## TaN (WC type): mean nearest-neighbour distance against biaxial strain in the (0001) plane

We seek the biaxial strain in the (0001) plane at which TaN (WC type) has a mean nearest-neighbour distance of 2.2439 Å, to within 0.0020 Å. The mean nearest-neighbour distance is calculated with r2SCAN using VASP. Consider only -1.5, 0, +1.5 and +3 %, since runs at any other setting are not possible here.

A first calculation at +3 % gives 2.2593 Å. The current result is too high. It is known that stretching a crystal usually moves its atoms apart. The search therefore moves to 0 %, which gives 2.2291 Å. A straight line through the last two runs reaches the target at about +1.5 %. The nearest available setting is +1.5 %, which gives 2.2439 Å. This meets the target of 2.2439 Å within the tolerance. The search ends after three runs.